### Adjusting pressure to reach a set band gap for SiGeO4 (Cmmm)

Question: at which pressure does the band gap of SiGeO4 (Cmmm) reach 5.197 eV, within 0.030 eV? Answered by calculations with G0W0@PBE in VASP. Structures: relaxed with PBE before these calculations. The calculations can be done at 0, 2, 4, 6 and 8 GPa and at no other settings.

Run 1, at 0 GPa, gives 5.051 eV. The starting setting was the end of the available range, and its value was too low. The search can move in one direction only. Next: 4 GPa, giving 5.320 eV.

A straight line through the last two runs reaches the target at about 2.2 GPa. Nearest available setting 2 GPa: 5.187 eV. The target was 5.197 eV, and this result is within tolerance. Done.